For Ni7PdSiGe7 (Pm), the biaxial strain in the (001) plane is sought at which its mean nearest-neighbour distance comes to 2.371 Å, within 0.001 Å, by means of PBE calculations performed with VASP. Calculations are available only at -1.6, -0.8, 0, +0.8 and +1.6 %, so the answer can be given only in terms of these settings.

The first run, at 0 %, gives 2.364 Å. It is established that stretching a crystal usually moves its atoms apart. As the value found up to this point is too low, the search continued at +0.8 %, where the calculation gave 2.369 Å.

The direction was right but the step was too small, so the search moves on to +1.6 %, where the result is 2.374 Å. The search ends without a setting that meets the tolerance. The target of 2.371 Å lies between the results at the neighbouring settings +0.8 % and +1.6 %, yet neither comes close enough, the nearer being +0.8 % with 2.369 Å. A straight line between the two results would reach the target at about +1.12 %.